## Picking a crystal by density among crystals of space group Amm2

The goal is to find, among 12 crystals of space group Amm2, a crystal whose density is 5.45 g/cm³ to within 0.30 g/cm³. The density was computed with PET-OMAD-S in UPET 0.3.1, candidate by candidate. Known mean atomic mass for all candidates:

```
candidate,mean atomic mass (u)
TaV2CN2,53.81
NaLiCl2,25.21
Sr2CaV2O7,35.77
Ti4NbW2MoSi8,60.79
Ga4Sb3P,84.39
LiY3Mg3Ag2,62.48
KNbS3,45.64
Al4BiP3,51.23
Ba2CaHf3O9,66.28
Cd4Te3Se,113.93
Ta3CN2,97.15
Ta2Nb3N5,71.07
```

Earlier results for crystals of space group Amm2 show that a higher mean atomic mass mostly goes with a higher density, so that's a useful guide for picking the next candidate.

I started with Cd4Te3Se, which gives 5.79 g/cm³.

Too high. Moving to a lower mean atomic mass, the next candidate is Ta3CN2 (97.15 u), which gives 14.06 g/cm³.

Ta3CN2 went in the opposite direction to what the mean atomic mass suggested, so the mean atomic mass is only a rough guide. Since the result is above the target, I picked a crystal with a lower mean atomic mass, NaLiCl2 with 25.21 u, and got 2.06 g/cm³.

The linear estimate from the last two results is a mean atomic mass of about 45.53 u. KNbS3 comes closest among those left, with 45.64 u, and gives 3.29 g/cm³.

From the last two results, a linear estimate gives a mean atomic mass of about 81.52 u. Of the remaining crystals, Ga4Sb3P is nearest with 84.39 u. Its result is 5.34 g/cm³.

It's within the tolerance, so this is the one. Total: five runs.